At which biaxial strain in the (001) plane does the in-plane stress of AlGa2InSb4 (Pm) reach −1.56 GPa, within 0.10 GPa? PET-OMAD-S calculations in UPET answer this. Runs are possible at -1.6, -0.8, +0.8 and +1.6 %, and at no other setting.

The first run, at +0.8 %, gives 0.75 GPa. We know that more stretching needs more tensile stress. With the current value too high, this points to −1.6 %, which yields −1.50 GPa. This matches the target −1.56 GPa within the tolerance, so no further run is needed. The search uses two runs.